**A worked example: biaxial strain in the (001) plane and the band gap of CuPb2TeO6 (I4/m)**

Our question: at what biaxial strain in the (001) plane does the band gap of CuPb2TeO6 (I4/m) reach 1.06 eV, within 0.01 eV? We answer it with PBE+U calculations in VASP 6.6.1. The structures used here were not relaxed with the same method. They had been relaxed with r2SCAN first. Runs are possible at -1, 0, +1 and +2 %, and at no other setting.

We start at 0 %. The result is 1.14 eV. That is too high. One run does not tell us which way to go. So we make a second run, at −1 %. It gives 1.22 eV. Draw a straight line through the last two runs. It reaches the target at about +1.0 %. The nearest available setting is +1 %. It gives 1.07 eV. The result lies within the tolerance. The search is over after three runs.